We want to find the strain along [001] under uniaxial stress that brings the volume per atom of SrSn2PbO6 (I-42m) to 13.78 Å³, give or take 0.01 Å³, using PBE in VASP. Runs can be done at -2, -1, 0, +1 and +2 %, but not at any setting in between or beyond.

A first calculation at 0 % yields 13.88 Å³. So far the value is too high. Since stretching a crystal usually gives it more volume, the next setting to try is -1 %, which gives 13.83 Å³.

A linear estimate from the last two runs points to about -2.0 %. We use -2 %, the nearest setting we can run, and obtain 13.78 Å³. That meets the target of 13.78 Å³. The search is complete after three runs.

Here is the full list of runs, kept in the order in which we made them.

| strain (%) | volume per atom (Å³) |
|---|---|
| 0 | 13.88 |
| -1 | 13.83 |
| -2 | 13.78 |